Which of 8 crystals of three elements has an effective electron mass of 0.207 mₑ, within 0.010 mₑ? To find out, I calculated the effective electron mass with LDA (VWN) in FLEUR MaX-R8.1 for one candidate after another. The structures used here had already been relaxed with rev-vdW-DF2.

Earlier calculations give the band gap for all candidates. I list them below.

```
candidate  structure  band gap (eV)
GeSnO2        P4/nmm          0.869
Ba2Bi2Se5      P-3m1          0.412
MgGeO2          P4mm          1.446
Sr2Bi2Se5      P-3m1          0.526
Ge2SeS        P2_1/c          0.795
HfSnS4         P-3m1          0.778
Ca2Bi2Se5      P-3m1          0.699
In2ICl          Amm2          0.938
```

I chose candidates using a trend from earlier results for crystals of three elements. Within this group, a larger band gap is mostly accompanied by a larger effective electron mass.

First I calculated In2ICl and got 0.243 mₑ. To bring the value down, I turned to a crystal with a smaller band gap. That was GeSnO2, at 0.869 eV, which gave 0.286 mₑ. Here GeSnO2 went the wrong way, contrary to the rule of thumb. Clearly more than the band gap matters, and I went on from there. Since the result was too high, the next candidate needed a smaller band gap. I chose HfSnS4, with 0.778 eV, and got 0.429 mₑ. HfSnS4 did not follow the rule of thumb: its result moved away from the target. So the band gap is only part of the picture, and the search continued. To bring the value down, I turned to a crystal with a smaller band gap. That was Ba2Bi2Se5, at 0.412 eV, which gave 0.209 mₑ. The value is close enough to 0.207 mₑ, so this crystal is the one I wanted, found after four runs.